## Selecting from crystals that contain indium by formation energy

The aim is to find which of 10 crystals that contain indium has a formation energy of -1.9584 eV/atom, to within 0.0700 eV/atom. The formation energy is calculated for one candidate at a time with PBEsol in VASP.

Each candidate's mean nearest-neighbour distance is already known from earlier work and is given in the table below.

<table>
<tr><th>candidate</th><th>structure</th><th>mean nearest-neighbour distance (Å)</th></tr>
<tr><td>LaGaInNi</td><td>Cmmm</td><td>2.64</td></tr>
<tr><td>InCuPdBi</td><td>P3m1</td><td>2.67</td></tr>
<tr><td>Sc6InBiN8</td><td>C2/m</td><td>2.22</td></tr>
<tr><td>In2Tl</td><td>P6/mmm</td><td>3.15</td></tr>
<tr><td>ScInN2</td><td>P4/nmm</td><td>2.23</td></tr>
<tr><td>AlInO3</td><td>cubic perovskite</td><td>1.99</td></tr>
<tr><td>Al2GaInSb4</td><td>P1</td><td>2.67</td></tr>
<tr><td>Sc4AlInN6</td><td>Pm</td><td>2.19</td></tr>
<tr><td>Sc2Ga2InN5</td><td>R-3m</td><td>2.19</td></tr>
<tr><td>VInO4</td><td>P2/c</td><td>1.84</td></tr>
</table>

For crystals that contain indium, previous results suggest that the formation energy is mostly higher when the mean nearest-neighbour distance is larger, and the candidates are chosen with this in mind.

The first calculation, for ScInN2, gives a formation energy of -0.9447 eV/atom. As the result is too high, the search moves to a smaller mean nearest-neighbour distance, choosing VInO4 (1.84 Å). This gives -2.0809 eV/atom. A linear estimate from the last two results points to a mean nearest-neighbour distance of roughly 1.88 Å. The closest remaining candidate is AlInO3, at 1.99 Å, which gives -1.9548 eV/atom. That matches the target of -1.9584 eV/atom, and the search stops after three runs.